I wanted to find the biaxial strain in the (001) plane at which BAs (zinc blende) had a minimum direct gap of 3.166 eV, to within 0.007 eV, and ran RPBE calculations in SIESTA to find it. Only the settings -2.4, -1.6, -0.8 and 0 % were available for runs, so I could not check anything in between.

My first run was at -1.6 %. It gave 3.211 eV. This was too high. With only one result I could not tell which way to move, so the second run was at 0 %, giving 3.307 eV.

Drawing a straight line through the last two results put the target at roughly -2.35 %, so I ran the closest available setting, -2.4 %. It gave 3.167 eV. With that run inside the tolerance, the search was complete after three runs.

Below is the full list of runs, in the same order as they were made.

```
strain (%)  minimum direct gap (eV)
-1.6                          3.211
0                             3.307
-2.4                          3.167
```